## Screening point defects in crystals that contain molybdenum by change in volume per atom

The target was a change in volume per atom of −1.68 %, within 0.20 %, among 11 point defects in crystals that contain molybdenum. Calculations used PBE+D3(BJ) in VASP, one candidate at a time. The table below records the distance to the site's neighbours of each candidate, taken from earlier calculations.

| candidate | crystal structure | defect | mean distance to neighbours (Å) |
|---|---|---|---|
| ZrMoTeS3 | P3m1 | Hf-doped, cell of 24 atoms | 2.44 |
| VMoTe2S2 | P-6m2 | 25% As | 2.54 |
| TaMoSe3S | P3m1 | P-doped, cell of 24 atoms | 2.44 |
| WMoSe4 | P-3m1 | 25% Bi | 2.92 |
| WMoS4 | R3m | P-doped, cell of 24 atoms | 2.41 |
| TaMoTeSe3 | P3m1 | Nb-doped, cell of 24 atoms | 2.60 |
| MoTeSe | P6_3mc | Sb-doped, +1% biaxial strain in the (0001) plane, cell of 24 atoms | 2.72 |
| Mo4Te4Se3S | P3m1 | Bi-doped, cell of 36 atoms | 2.89 |
| MoTe2 | P2_1/m | 25% In | 3.01 |
| NbW2MoSe8 | Pmm2 | Te-doped, cell of 24 atoms | 2.71 |
| ReMo3Se2S6 | Cm | 16.7% Cl | 2.72 |

The search drew on earlier results for point defects in crystals that contain molybdenum, in which a larger distance to the site's neighbours mostly coincided with a larger change in volume per atom.

The first calculation, for Hf-doped ZrMoTeS3, returned 0.01 %. Too high. A smaller distance to the site's neighbours was sought, and P-doped WMoS4, at 2.41 Å, gave −1.55 %. It matched −1.68 % within the tolerance, which identified it as the crystal looked for. The search took two runs.